**Finding the pressure that gives ScTaPb2O6 (P4/mmm) a chosen lattice parameter c**

The target is a lattice parameter c of 8.1985 Å for ScTaPb2O6 (P4/mmm), with a tolerance of 0.0060 Å. Runs with r2SCAN in VASP 6.6.1 are made at different values of the pressure until it is met. Calculations are available only at 0, 2, 4 and 8 GPa.

The first setting tried is 2 GPa. It gives 8.1625 Å. Because pressure usually shortens the lattice parameters, the search can respond to a value that is too low in a definite way. It continues with 0 GPa. That run gives 8.1971 Å. With 8.1971 Å at 0 GPa, the target is met. The search ended after two runs.